Calculations with PBE in Quantum ESPRESSO are used to find the thickness of a film with (11-20) faces at which the surface energy of TaNbAsP (P3m1) comes to 2.16 J/m², within 0.01 J/m². Only the settings 5.1, 6.7, 8.4 and 10.1 Å are available for the runs.

A first run was made at 10.1 Å, giving 2.18 J/m². The first run was made at an end of the available range, and the value obtained was too high. Only settings on one side therefore remain, and 6.7 Å is used next. A value of 2.13 J/m² is obtained. Since the target falls between the values at 6.7 Å and 10.1 Å, a run at 8.4 Å, between the two, was made and gave 2.16 J/m². As the target is reached within the tolerance, the search is stopped. Three runs were made in all.